**Setting the minimum direct gap of Ge (diamond) through the choice of thickness of a hydrogen-capped film with (001) faces**

For Ge (diamond), which thickness of a hydrogen-capped film with (001) faces brings the minimum direct gap to 2.21 eV, within 0.05 eV? Each trial is an LDA calculation in SIESTA 5.4.2. The available settings are 4.3, 5.7, 7.1 and 8.5 Å. There are no runs at any other setting.

First run, at 5.7 Å: 1.87 eV.
That is too low, and one run does not tell us which way to go. So a second run at 7.1 Å: it gives 1.51 eV.
Moving that way made it worse, so 4.3 Å next, on the other side. Result: 2.20 eV.
That is close enough to 2.21 eV, within the tolerance, so the search ends after three runs.